## A target density for PbS (P6_3mc) and the biaxial strain in the (0001) plane that yields it

The density of PbS (P6_3mc) depends on the biaxial strain in the (0001) plane. We look for the biaxial strain in the (0001) plane that gives 6.795 g/cm³, within 0.005 g/cm³. For this we run r2SCAN+rVV10 calculations in VASP. Settings in between cannot be run. The allowed settings are -2, -1, 0, +1 and +2 %.

A first run at -1 % gives 6.768 g/cm³. Our value is too low. It is known that stretching a crystal usually lowers its density. This points to -2 % as the next setting. With -2 %, the value is 6.792 g/cm³. This result matches 6.795 g/cm³ within the tolerance. So the search is complete.